For Sn7C (P-43m), we seek the biaxial strain in the (001) plane that brings the volume per atom to 30.66 Å³, allowing a deviation of 0.06 Å³. The values come from VASP calculations with PBE. Calculations are available at -4.5, -3, -1.5 and 0 % and at no other settings.

The search opens with a run at 0 %, which gives 30.78 Å³. It is known that stretching a crystal usually gives it more volume. Given a value that is too high, the search turns to -1.5 %, where the result is 30.48 Å³. For the target of 30.66 Å³, the search ends without a match. The adjacent settings -1.5 % and 0 % fall on either side of it, neither within the tolerance. Closest is 0 %, at 30.78 Å³, and a straight line between the two results meets the target near -0.6 %.